The target was a formation energy of -0.4639 eV/atom, within 0.1000 eV/atom, among 12 crystals that contain zirconium. Calculations used PBE in the unnamed plane-wave code, one candidate at a time. Each candidate's volume per atom, as obtained in earlier calculations, is given in the following table.

| candidate | structure | volume per atom (Å³) |
|---|---|---|
| Sr2ZrNbO6 | P4/mmm | 13.96 |
| ZrHfGe2O6 | P4/mmm | 13.98 |
| CaZrAg2Pb2 | P-62m | 24.34 |
| ZrHfSi2O8 | Pmmm | 10.75 |
| ZrHf4Ta3Si8 | Pmm2 | 17.04 |
| ZrZnSeC | P3m1 | 19.97 |
| ZrRuPb2O6 | P4/mmm | 13.71 |
| ZrHfCN | Pm | 12.40 |
| ZrSi4Ge4C | Imm2 | 20.40 |
| Zr2Ti2Al3Ga | P2/m | 17.76 |
| ZrTiCrN3 | I4mm | 10.43 |
| Zr2Si3Sn2C3 | R3m | 17.46 |

Among crystals that contain zirconium, a larger volume per atom had mostly gone with a higher formation energy in earlier results. The search used this as a guide, within crystals that contain zirconium only. First, ZrRuPb2O6 was calculated. Its formation energy came out as -1.6514 eV/atom. The result lay below the target. The next candidate, Zr2Ti2Al3Ga, had a larger volume per atom (17.76 Å³) and gave -0.4104 eV/atom. The match was found here, after two runs.